Target: a density of states near the Fermi level of 0.709 states/eV per atom, within 0.050 states/eV per atom, among 16 crystals with the fluorite structure. Each candidate is calculated in turn with r2SCAN in GPAW.

Earlier calculations give the volume per atom for every candidate, as listed below.

| candidate | volume per atom (Å³) |
|---|---|
| HfH2 | 8.705 |
| LuI2 | 34.327 |
| NiW2 | 15.764 |
| LaH2 | 15.159 |
| MoSi2 | 16.573 |
| RuSi2 | 15.023 |
| NiSi2 | 13.093 |
| FeCu2 | 14.319 |
| LuH2 | 10.357 |
| CoSi2 | 12.628 |
| VH2 | 6.186 |
| CoGe2 | 14.642 |
| YH2 | 11.683 |
| ScBr2 | 26.067 |
| NiRu2 | 14.338 |
| GeSn2 | 27.469 |

Among crystals with the fluorite structure, a larger volume per atom has mostly gone with a higher density of states near the Fermi level in earlier results, and the search uses this as a guide.

1. Starting with CoGe2 gives a density of states near the Fermi level of 0.431 states/eV per atom.
2. Next, MoSi2, picked for its larger volume per atom of 16.573 Å³ because the last value was too low. It returns 0.837 states/eV per atom.
3. Linear estimate from the last two results: a volume per atom of about 15.964 Å³. The closest candidate left is NiW2, at 15.764 Å³, which yields 1.218 states/eV per atom.
4. NiW2 goes against the rule of thumb, showing that volume per atom does not fully determine the result. Further candidates follow. With the result too high, the search moves to RuSi2, whose volume per atom is 15.023 Å³, a smaller value. It yields 0.701 states/eV per atom.

That matches the target of 0.709 states/eV per atom, and the search ends after four runs.